The biaxial strain in the (0001) plane is varied until the density of Ga8AsP7 (R3) equals 4.586 g/cm³ to within 0.010 g/cm³. Each run is a calculation with SevenNet-l3i5 in SevenNet. The set of admissible settings is restricted to -2, -1, 0, +1 and +2 %.

An initial calculation at 0 % yields 4.529 g/cm³. With the value too low, the relation that stretching a crystal usually lowers its density determines the side on which to continue. The run at −2 % returns 4.630 g/cm³. Fitting a straight line to the two most recent runs gives an estimate of about −1.1 %. The nearest setting that can be used is −1 %, where the result is 4.579 g/cm³. As this lies within the tolerance, the search terminates here.